### Search for a target work function among films with (010) faces

The aim is to find, among 14 films with (010) faces, one with a work function of 4.879 eV to within 0.050 eV. Candidates are calculated one after another using PBE in the unnamed plane-wave code.

The following table lists the mean nearest-neighbour distance of each candidate, known from earlier calculations.

| candidate | crystal structure | film | mean nearest-neighbour distance (Å) |
|---|---|---|---|
| ZrHf2NbSi4(010) | – | 11 Å, Nb at the surface | 2.56 |
| Mg3ZnIn2(010) | P-62m | 9.9 Å | 2.98 |
| MnFe2Co(010) | Imm2 | 4.0 Å | 2.38 |
| BaPd2BiSb(010) | Pmm2 | 7.3 Å | 2.87 |
| Ni2PtRuSi2Ge2(010) | – | 12 Å, Ru at the surface | 2.35 |
| TiSi(010) | – | 9 Å, Si at the surface | 2.46 |
| Mg2PdPt(010) | C2/m | 7.5 Å | 2.67 |
| WMo(010) | Cmmm | 6.7 Å | 2.69 |
| CoAs(010) | Pnma | 3.5 Å | 2.33 |
| Co5NiRu(010) | Cm | 6.3 Å | 2.40 |
| NiPtGe2(010) | Pmn2_1 | 11.2 Å | 2.45 |
| FeB(010) | Pnma | 5.9 Å | 1.92 |
| Ba3Al2Si2(010) | Immm | 7.7 Å | 2.92 |
| AlInB2N4(010) | – | 10 Å, In at the surface | 1.69 |

Among films with (010) faces, a larger mean nearest-neighbour distance has mostly gone with a smaller work function in earlier results. The choice of candidate follows this.

Calculation begins with Ni2PtRuSi2Ge2(010), which gives 4.409 eV. A smaller mean nearest-neighbour distance is needed after this low result, and FeB(010), at 1.92 Å, is calculated next, giving 4.864 eV. With this value inside the tolerance, the search is complete after two runs.